For WO2 (rutile), we search for the share of O replaced by N that gives a lattice parameter a of 4.923 Å within 0.003 Å. The runs use PET-OMAD-S in UPET 0.3.1. Calculations are available only at 0, 6.25, 12.5 and 25 %.

The search begins at 0 %, with a result of 4.963 Å.

The search began at an end of the available settings. That result exceeds the target. The next candidate is 6.25 %, on the only side left. It yields 4.936 Å.

Still short of the target. A run further on, at 12.5 %, yields 4.924 Å.

This meets the target of 4.923 Å: at 12.5 %, the value is 4.924 Å. The search took three runs.